At which biaxial strain in the (001) plane does Pt2Si (I4/mmm) have a strain normal to the plane of 0.69 %? A deviation of up to 0.10 % is accepted. The search uses PBE calculations run in CP2K. Calculations can be performed at -1, -0.5, +0.5 and +1 % and at no other setting.

The first run is made at +1 %. It gives -1.32 %.

Status: the value is too low. Known relation: a crystal that is stretched in a plane usually gets thinner across it. Next setting: -0.5 %. Result: 0.63 %. This matches the target of 0.69 % closely enough. The search ends.